**Search among crystals that contain tin for a chosen effective electron mass**

Among 11 crystals that contain tin, which has an effective electron mass of 0.264 mₑ, within 0.020 mₑ? To find out, we calculated the effective electron mass of one candidate at a time with vdW-DF2 in SIESTA 5.4.2. Before these calculations, the structures were relaxed with a different method, PBEsol.

From earlier calculations, the minimum direct gap of each candidate is known. We list these values here.

| candidate | minimum direct gap (eV) |
|---|---|
| MgSnO3 (Pca2_1) | 1.760 |
| SrSn2PbO6 (I-42m) | 1.869 |
| TiZn2SnO6 (R3) | 2.966 |
| Ge3Sn3N8 (R3) | 0.834 |
| SnPb4TeSe4 (R3m) | 0.394 |
| Sn3N4 (I-43d) | 0.476 |
| ZrHfSnPbO6 (F-43m) | 2.242 |
| SnSiO4 (I4_1md) | 2.369 |
| SnPbO3 (Pca2_1) | 2.176 |
| Al2Ga2SnO8 (C2/m) | 2.811 |
| ZnSnO3 (Pca2_1) | 0.855 |

The choice is guided by earlier results for crystals that contain tin: those with a larger minimum direct gap mostly also have a larger effective electron mass.

A first calculation for ZnSnO3 gives 0.153 mₑ.

The result falls short of the target, which points to a crystal with a larger minimum direct gap. For MgSnO3, with 1.760 eV, the value is 0.258 mₑ.

The search is complete: this is the crystal being looked for.